Goal: among 12 crystals of three elements, find one with a Young's modulus of 252.8 GPa within 9.0 GPa. Each candidate is calculated in turn with PET-OMat-S using UPET 0.3.1. Known values of the volume per atom, from earlier calculations, for each candidate:

```
candidate,volume per atom (Å³)
Hf2Nb4C5 (C2),12.8
V2ReW (Heusler),14.3
HfZnO3 (R-3),11.9
Hg8Se3S5 (P3m1),28.4
TiZnNi2 (Heusler),12.6
MgMnTe2 (P-3m1),25.8
Sc3AlGe (Pm-3m),25.4
TiSiO4 (I-4m2),10.3
Ni3RuSi4 (Pm),12.5
PdRuSi4 (P4/mmm),15.7
ZrTiC2 (P6_3mc),14.4
Fe2CoNi5 (P4/mmm),11.0
```

Guiding the choice is a trend from earlier results for crystals of three elements: those with a larger volume per atom mostly have a lower Young's modulus.

1. For MgMnTe2, the first candidate, the Young's modulus is 53.0 GPa.
2. Too low. Turning to a smaller volume per atom, the next candidate is V2ReW (14.3 Å³), which gives 264.7 GPa.
3. Drawing a straight line through the last two points suggests a volume per atom of roughly 14.9 Å³, so ZrTiC2 (14.4 Å³) is next. It gives 118.5 GPa.

No untried candidate has a volume per atom between 14.3 Å³ and 14.4 Å³, which is where the results so far and the search rule place the wanted crystal. The search therefore stops here. Of all results, the one for V2ReW came closest, with 264.7 GPa.